### Target longitudinal speed of sound: candidates from crystals of space group Pm

Runs with PET-OMat-S in UPET are made on 10 crystals of space group Pm, one candidate at a time, to find one with a longitudinal speed of sound of 5.9 km/s to within 0.1 km/s. For guidance, the known mean atomic mass of each candidate:

| candidate | mean atomic mass (u) |
|---|---|
| AlIn7Sb2As6 | 95 |
| Zn5HgTe6 | 108 |
| Zr2HfNbW4Si8 | 88 |
| ZrNb2PdSi4 | 62 |
| V3Co3Si2GeSn | 58 |
| Co3NiSi3Ge | 49 |
| Al3GaInSb5 | 87 |
| Mg2Zn2Te2SeS | 68 |
| Fe3Co3Ni5Pt | 69 |
| PtRuSiGe | 99 |

As a guide: in earlier results for crystals of space group Pm, a higher mean atomic mass usually came with a lower longitudinal speed of sound.

The calculation for Al3GaInSb5, the first candidate, gives 4.1 km/s. Too low. Moving to a lower mean atomic mass, we try Co3NiSi3Ge (49 u), which gives 6.4 km/s. By a linear estimate the target sits at a mean atomic mass of about 57 u, so the next candidate is V3Co3Si2GeSn, with 58 u, the nearest of those left. Result: 5.7 km/s. Search closed without a match. On the results so far and the rule guiding the search, the crystal sought should have a mean atomic mass between 49 u and 58 u, but none of the untried candidates falls in that range. The nearest result was that of V3Co3Si2GeSn, at 5.7 km/s.